## Search of crystals of space group P4mm that contain tellurium for a specified value of shear modulus

This section describes a search among 8 crystals of space group P4mm that contain tellurium for one whose shear modulus equals 31.7 GPa, within 1.0 GPa. Each candidate is calculated individually with PET-OMat-S in UPET 0.3.1.

The following table gives the volume per atom of each candidate, taken from previous calculations.

```
candidate    volume per atom (Å³)
LaSmSb2Te2                   30.4
ScNbGe2Te2                   21.1
ScTaGe2Te2                   21.1
Cu3TeSe                      18.1
SrHfSb2Te2                   29.1
CrTeO6                       13.4
Ba2Sr2TeSe3                  36.4
LaCeSb2Te2                   30.6
```

Previous calculations on crystals of space group P4mm that contain tellurium show a tendency for the shear modulus to be lower when the volume per atom is larger. This tendency informs the choice of the next candidate. Starting with ScNbGe2Te2, the result obtained is 51.3 GPa. The target has been exceeded, which calls for a larger volume per atom. The next candidate is LaCeSb2Te2, with 30.6 Å³, and the result is 31.9 GPa. With this result the search is complete after two runs. The crystal matches 31.7 GPa within the tolerance.